The task is to find the share of Si replaced by As at which Si2Sn (I-4m2) has a lattice parameter c of 17.56 Å, within 0.03 Å. The runs use PBE in GPAW. Runs can be made only at 0, 5, 12.5 and 25 %. Settings in between cannot be run.

Start at 25 %. Result: 16.77 Å.
A value that is too low at an end setting leaves one direction open. The search takes that direction. 12.5 % gives 17.43 Å.
The last step went the right way but not far enough. The next run is at 5 %, further on. It gives 17.55 Å.
That meets the tolerance, and the search stops after three runs.